Target: a band gap of 1.75 eV for MgCdSn2O6 (R3), with a tolerance of 0.01 eV. We vary the biaxial strain in the (0001) plane and calculate each case with PBEsol in VASP 6.6.1. The available runs are at -1, -0.5, 0, +0.5 and +1 % only.

The first calculation is at 0 %, and it gives 1.70 eV. This is below the target, and one run is not enough to know which way to move. At -0.5 % the result is 1.75 eV. That lands within the tolerance around the target 1.75 eV, and we stop.